# Adjustment of biaxial strain in the (0001) plane to reach a target minimum direct gap in KNbO3 (R3m)

The aim is to determine at which biaxial strain in the (0001) plane the minimum direct gap of KNbO3 (R3m) reaches 4.028 eV, within 0.010 eV. This is addressed with calculations at the LAK level in VASP. Calculations are available only at -2.25, -1.5, -0.75 and 0 %.

At 0 %, the starting point, the calculation gives 4.156 eV. A value that is too high at the very edge of the range leaves only one direction open. Accordingly, -0.75 % is tried next, with a result of 4.102 eV. A straight line through the two most recent results suggests the target near -1.78 %. The closest available setting is at -1.5 %, and there the value is 4.047 eV. The target has not yet been reached, although the last step went the right way. The next calculation is carried out beyond the previous setting, at -2.25 %, giving 3.994 eV. Although 4.028 eV lies between the results for -2.25 % and -1.5 %, which are adjacent among the available settings, both results lie outside the tolerance. The best available setting is therefore -1.5 %, with 4.047 eV. Linear interpolation between the two gives approximately -1.77 % as the point where the target would be met.